This search concerns ZrNbMo2N4 (P2/m). We want its volume per atom to come to 10.30 Å³, within 0.02 Å³, by choosing the biaxial strain in the (001) plane. Each setting is calculated with PBEsol in the unnamed plane-wave code. The runs are limited to -1.5, -0.75, 0, +0.75 and +1.5 %.

We start at +0.75 %. The result is 10.62 Å³. So far the result is too high. Since stretching a crystal usually gives it more volume, we move to -0.75 %. The result is 10.37 Å³. By a straight line through the last two points, the target lies at about -1.17 %. We run at -1.5 %, the nearest setting. This gives 10.25 Å³. The target, 10.30 Å³, falls between the results for -1.5 % and -0.75 %. No setting lies between these two. Neither result is close enough. The best available is -1.5 %, which gives 10.25 Å³. Linear interpolation puts the target at about -1.19 %.